## Finding the isotropic strain that gives NbN (rock salt) a chosen energy above the undeformed crystal

This section determines the isotropic strain that brings the energy above the undeformed crystal of NbN (rock salt) to 97 meV/atom within 5 meV/atom. The calculations use r2SCAN in the unnamed code. The setting must come from the list -3.01, -2.43, -1.9, -1.63 and -0.72 %, as these are the only values at which a run is possible.

We start the search at -0.72 %, which gives 5 meV/atom. So far the value is too low. Given that the energy rises as the crystal is deformed further, the search turns to -1.9 %, where the calculation yields 37 meV/atom. The direction is correct, yet the step falls short. The next run, at -3.01 %, lies further on and yields 98 meV/atom. The result is close enough to the target of 97 meV/atom, so no further run is needed.